Which of 11 crystals of two elements has a net spin moment per atom of 1.0 μB, within 0.1 μB? To answer this, PBEsol calculations in CP2K 2026.2 were run for one candidate at a time. The geometries came from an earlier relaxation with PBE. For reference, the candidates' densities of states near the Fermi level from earlier calculations were as follows.

| candidate | DOS within 0.2 eV of the Fermi level (states/eV per atom) |
|---|---|
| MnPt3 (Cu3Au type) | 0.80 |
| Ni3Pd (R-3m) | 2.94 |
| CoPd (P-3m1) | 3.19 |
| FeCo7 (P4/mmm) | 1.02 |
| Co2Pd (CdI2 type) | 0.88 |
| FeCo3 (P-6m2) | 1.03 |
| Ni2Pd (CdI2 type) | 1.69 |
| Fe5Co3 (Cmmm) | 0.59 |
| FeRu (R-3m) | 1.17 |
| Co3Cu (P-6m2) | 1.02 |
| Au7Mo (Im-3m) | 1.24 |

For crystals of two elements, earlier results indicated that the net spin moment per atom was mostly smaller when the density of states near the Fermi level was higher. Candidates were picked on that basis.

The search began with Ni2Pd, which gave 0.6 μB. Since the value fell short of the target, FeRu was chosen for its lower density of states near the Fermi level of 1.17 states/eV per atom. Its result was 1.0 μB. This crystal met the target, so the search stopped here.